The question addressed here is which pressure yields a volume per atom of 24.96 Å³ for Sb2TeS2 (I4/mmm), within 0.10 Å³. It is answered by r2SCAN calculations in VASP. Runs can be carried out at 0, 1.5, 3, 4.5 and 6 GPa and at no other settings.

At 0 GPa, a value of 25.68 Å³ is obtained. Because pressure lowers the volume per atom, and the current value is too high, the search was moved to 3 GPa. There, 24.36 Å³ was obtained. A straight line through the last two results reaches the target at about 1.6 GPa. The nearest available setting, 1.5 GPa, gives 24.96 Å³. The target value, 24.96 Å³, is thus reached within the tolerance, and the search was stopped.